The task was to find a crystal with a mean nearest-neighbour distance of 2.527 Å, within 0.030 Å, among 14 crystals of space group Cm. Calculations used vdW-DF-cx in SIESTA, one crystal after another.

Each candidate came with a known mean atomic mass, shown below.

<table>
<tr><th>candidate</th><th>mean atomic mass (u)</th></tr>
<tr><td>GeSnS2</td><td>63.9</td></tr>
<tr><td>AlGa2As2N</td><td>55.0</td></tr>
<tr><td>VWMoS6</td><td>58.1</td></tr>
<tr><td>GeSnTe2</td><td>111.6</td></tr>
<tr><td>GeSnO2</td><td>55.8</td></tr>
<tr><td>GaAlN2</td><td>31.2</td></tr>
<tr><td>GaCuI3Br</td><td>99.0</td></tr>
<tr><td>ScB2N3</td><td>18.1</td></tr>
<tr><td>GeSnSe2</td><td>87.3</td></tr>
<tr><td>Ge2Pb2Se7S</td><td>95.4</td></tr>
<tr><td>Ga2AsN</td><td>57.1</td></tr>
<tr><td>MnCdS2</td><td>57.9</td></tr>
<tr><td>Al8Sb3As5</td><td>59.7</td></tr>
<tr><td>Al2Ga2Sb3As</td><td>79.2</td></tr>
</table>

We relied on a trend seen in crystals of space group Cm. Where the mean atomic mass was higher, the mean nearest-neighbour distance was mostly larger too. The next candidate was picked on that basis.

MnCdS2 was calculated first. The mean nearest-neighbour distance was 2.432 Å. This was too low. We picked GeSnS2, with a higher mean atomic mass of 63.9 u. The result was 2.727 Å. The linear estimate gave a mean atomic mass of about 59.8 u. Al8Sb3As5, at 59.7 u, was the nearest candidate left. Its result was 2.515 Å. That was within the tolerance, so this crystal was the one sought. No more crystals were tried.